At which strain along [001] under uniaxial stress does the volume per atom of SiGe3 (P-4m2) come to 23.23 Å³, within 0.02 Å³? Calculations with rev-vdW-DF2, run in CP2K 2026.2, are used to settle this. The available settings are -1, 0, +1 and +2 %, and runs at any other setting are not possible.

The first run, at 0 %, gives 23.00 Å³. The value obtained so far is too low. Because stretching a crystal usually gives it more volume, the search moves to +2 %, which gives 23.23 Å³. This result lies within the tolerance around the target of 23.23 Å³, so the search stops here after two runs.